Tuning MnNi2Sn (Heusler) to a target net spin moment per atom by way of the share of Mn replaced by Mg

This search looks for the share of Mn replaced by Mg that brings the net spin moment per atom of MnNi2Sn (Heusler) to 0.51 μB, within 0.04 μB, using PBE in Quantum ESPRESSO. Calculations are available at 0, 25, 50 and 75 % and at no other settings.

The first run, at 25 %, gives 0.76 μB. The value is above the target. A single run says nothing about direction, so 75 % is tried as well and gives 0.24 μB. The last two runs give a linear estimate of about 49 %. Nearest available: 50 %, with 0.51 μB. The search ends with this run, as the result lies within the tolerance.